We want the biaxial strain in the (0001) plane that brings the density of YScGaN3 (P3m1) to 6.07 g/cm³. A deviation of up to 0.01 g/cm³ is accepted. The runs use PBEsol, in Quantum ESPRESSO. Runs are only possible at -2.25, -1.5, -0.75 and 0 %.

Run one, at −0.75 %, returns 5.94 g/cm³. The result so far is too low. Physics gives a guide here: stretching a crystal usually lowers its density. Following it, we choose −2.25 % and obtain 6.07 g/cm³. The target is met at −2.25 %, with 6.07 g/cm³. In total we needed two runs.